Which of 11 crystals that contain indium has a band gap of 0.977 eV, within 0.100 eV? The band gap is calculated with LDA in Quantum ESPRESSO, one candidate at a time. Structural relaxation was done separately, with PBEsol, before these calculations. Each candidate's mean atomic mass is known beforehand and is given here.

| candidate | mean atomic mass (u) |
|---|---|
| TaInSe2 (P-6m2) | 113.43 |
| AlGaInSb3 (P3m1) | 96.13 |
| ScInN2 (R-3m) | 46.95 |
| AlGaIn2O6 (P-6m2) | 42.23 |
| In3AuSb2Te2 (P-4m2) | 130.02 |
| Al2GaInO6 (Cm) | 33.45 |
| MgMn6InC2 (Fm-3m) | 49.28 |
| ScInSi2O7 (C2) | 29.81 |
| AlIn2N3 (R3) | 49.77 |
| InWO2 (R-3m) | 82.66 |
| AlIn3P4 (Pmm2) | 61.92 |

Since earlier results for crystals that contain indium mostly pair a higher mean atomic mass with a smaller band gap, the candidates are chosen accordingly.

We start with ScInSi2O7, which gives 3.524 eV. The value is too high, so we turn to AlGaInSb3, whose mean atomic mass is higher at 96.13 u. Its result is 0.000 eV. From a straight line through the two latest results, the target corresponds to a mean atomic mass of roughly 77.74 u. Among the remaining crystals, InWO2 (82.66 u) is closest. Its result is 0.000 eV. Being below the target, this calls for a lower mean atomic mass. AlIn3P4, at 61.92 u, gives 0.934 eV. This result lies within the tolerance, so this crystal is the one looked for.